# Which of the crystals that contain magnesium reaches a wanted band gap

Using LDA in FLEUR, I calculate the band gap of 10 crystals that contain magnesium one at a time until one gives 1.054 eV within 0.100 eV. The crystal structures had been relaxed with PBEsol before these calculations.

The mean atomic mass of each candidate is already known and is listed below.

```json
[
  {"candidate": "Mg2Zn2SeS3", "structure": "P3m1", "mean atomic mass (u)": 44.3},
  {"candidate": "MgRh2O4", "structure": "spinel", "mean atomic mass (u)": 42.0},
  {"candidate": "MgSiAs2", "structure": "I-42d", "mean atomic mass (u)": 50.6},
  {"candidate": "CaMgO2", "structure": "P4/mmm", "mean atomic mass (u)": 24.1},
  {"candidate": "MgNiSb", "structure": "half-Heusler", "mean atomic mass (u)": 68.3},
  {"candidate": "MgZn3Te4", "structure": "P-43m", "mean atomic mass (u)": 91.4},
  {"candidate": "Mg5ZnSe6", "structure": "Cmmm", "mean atomic mass (u)": 55.1},
  {"candidate": "MgBi2O5", "structure": "Cmcm", "mean atomic mass (u)": 65.3},
  {"candidate": "MgZn2Ag", "structure": "Heusler", "mean atomic mass (u)": 65.7},
  {"candidate": "MgSnO3", "structure": "R-3", "mean atomic mass (u)": 38.2}
]
```

Among crystals that contain magnesium, those with a higher mean atomic mass have mostly shown a smaller band gap in earlier results. I relied on this when selecting candidates.

MgBi2O5 comes first, and its band gap is 0.000 eV. The result is too low. I move to a lower mean atomic mass and try Mg2Zn2SeS3 (44.3 u), which gives 1.689 eV. Drawing a straight line through the last two results, I expect the target at a mean atomic mass of about 52.2 u. MgSiAs2, with 50.6 u, is nearest and gives 1.085 eV. It matches the target of 1.054 eV, so the search ends with this crystal.